A wanted maximum zone-centre phonon frequency without LO shift for ZnTe (P6_422) by adjusting the biaxial strain in the (11-20) plane

The aim is the biaxial strain in the (11-20) plane at which ZnTe (P6_422) has a maximum zone-centre phonon frequency without LO shift of 165.5 cm⁻¹, to within 1.0 cm⁻¹. Calculations use SevenNet-0+D3(BJ) in SevenNet. Only the settings -2.4, -1.2, 0, +1.2 and +2.4 % are available for calculation, and no values in between can be run.

The first run, at 0 %, gives 178.5 cm⁻¹. Too high, but the direction is not yet clear from a single run. A second run at -1.2 % gives 185.6 cm⁻¹. A straight line through the last two runs reaches the target at about +2.2 %. The nearest available setting, +2.4 %, gives 166.1 cm⁻¹. That result is within the tolerance, and the search stops after three runs.

All runs are collected in the following table in the order they were carried out.

| strain (%) | max. phonon at Γ, no LO shift (cm⁻¹) |
|---|---|
| 0 | 178.5 |
| -1.2 | 185.6 |
| 2.4 | 166.1 |